Among 11 crystals that contain tungsten, I am looking for one with a volume per atom of 22.18 Å³, within 0.10 Å³. I calculate the volume per atom one candidate at a time with r2SCAN+D3(BJ) in GPAW 26.7.0. Here is the mean atomic mass of every candidate, known in advance.

```
candidate  structure  mean atomic mass (u)
W3MoTe4S4         Pm                107.18
HfWTe2Se2      P-6m2                129.25
NbW3Se8           Pm                106.35
W4Te3Se5        P3m1                126.08
WMoSe4          Pmma                 99.28
WSnSeS3         P3m1                 79.62
W2TeSe2S        P3m1                114.21
WMo3Te4S4         Pm                 92.53
NbW3Se3S5       P3m1                 86.80
WTeSe             Pm                130.14
ZrWSeS3         P3m1                 75.04
```

Earlier results for crystals that contain tungsten indicate that the volume per atom tends to be larger when the mean atomic mass is higher, so I chose candidates with this in mind.

Starting with ZrWSeS3, I get 20.62 Å³ for the volume per atom.

Since the result is too low, I moved to WMo3Te4S4, whose mean atomic mass is higher at 92.53 u. The result is 21.57 Å³.

From a linear estimate over the last two runs, the mean atomic mass should be about 103.76 u. The closest remaining candidate is NbW3Se8 at 106.35 u, which gives 20.98 Å³.

The result for NbW3Se8 moved away from the target, against the rule of thumb, so the mean atomic mass is not all that counts. I continue the search. Since the result is too low, I moved to W4Te3Se5, whose mean atomic mass is higher at 126.08 u. The result is 22.17 Å³.

I therefore ended the search here, since this is the crystal I set out to find.